The lattice parameter b of Ti2SiGe (Pmmm) should come to 3.721 Å, within 0.004 Å. The question is which pressure achieves this. Runs with LDA in the unnamed plane-wave code are used to find out. Only 0, 5, 10 and 20 GPa can be used. Other settings are not available for runs.

First run: at 0 GPa, the value is 3.740 Å. So far the result is too high. Since pressure usually shortens the lattice parameters, the search moves to 10 GPa. That run gives 3.704 Å. The last two runs define a straight line. It meets the target near 5.3 GPa. The run is made at 5 GPa, the nearest setting, and gives 3.720 Å. This is within the tolerance. The search ends.